A search over strain along [1-100] under uniaxial stress for a chosen volume per atom of YScAlInO6 (R3)

For YScAlInO6 (R3), the question was at which strain along [1-100] under uniaxial stress its volume per atom would equal 12.098 Å³, to within 0.008 Å³. Runs with SevenNet-0 in SevenNet 0.13.0 were made to answer it. Runs were possible at -1.5, 0, +1.5 and +3 % and at no intermediate or further settings.

At 0 %, the first run gave 12.155 Å³.

The result up to this point had been too high. As stretching a crystal usually gives it more volume, -1.5 % lay on the side that should correct this, and it gave 12.102 Å³. This met the target within the tolerance, which concluded the search.